The target is a mean nearest-neighbour distance of 2.6923 Å for IrTe2 (C2/m), to within 0.0020 Å. The setting varied is biaxial strain in the (001) plane, and each run uses PW91 in SIESTA. Calculations are available only at the following settings: -1, 0, +1 and +2 %.

The search begins at 0 %, with a result of 2.6694 Å. At this point the value is too low. From physics, stretching a crystal usually moves its atoms apart, so +2 % comes next, with a result of 2.6924 Å. That result meets the target of 2.6923 Å within the tolerance, so no further runs are needed. Interpolation between the runs places an exact 2.6923 Å at roughly +1.99 %.